The aim is to find the pressure at which the mean nearest-neighbour distance of Cu (fcc) reaches 2.511 Å, within 0.002 Å. Calculations with PBEsol in VASP answer this. The search is restricted to 0, 2.5, 5, 7.5 and 10 GPa, since runs are possible at these settings alone.

The initial setting is 5 GPa. It gives 2.498 Å. It is known that pressure usually brings the atoms closer together. With the current value too low, this fixes the side on which the next setting lies. The run at 0 GPa gave 2.522 Å.

A linear estimate from the last two results points to about 2.3 GPa. The run at 2.5 GPa, the closest available setting, gives 2.510 Å. The target was 2.511 Å, and this result lies within the tolerance. The search therefore ends.